### Determination of the biaxial strain in the (001) plane that yields a prescribed strain normal to the plane in Ca2Mg2OF6 (Pmmn)

Calculations with PBEsol in VASP 6.6.1 are used to find the biaxial strain in the (001) plane for which Ca2Mg2OF6 (Pmmn) attains a strain normal to the plane of -1.3 %, to within 0.1 %. The settings considered here are restricted to -2, -1, +1 and +2 %.

The search is begun at -1 %, where 0.7 % is found. It is known that a crystal that is stretched in a plane usually gets thinner across it. With the current value too high, the calculation was therefore repeated at +1 %, which yielded -0.7 %. From a straight line through the two most recent results, the target is expected at about +1.9 %. The run is made at +2 %, the nearest available setting, and gives -1.3 %. The result is therefore sufficiently close to the target of -1.3 %, and no further runs were needed.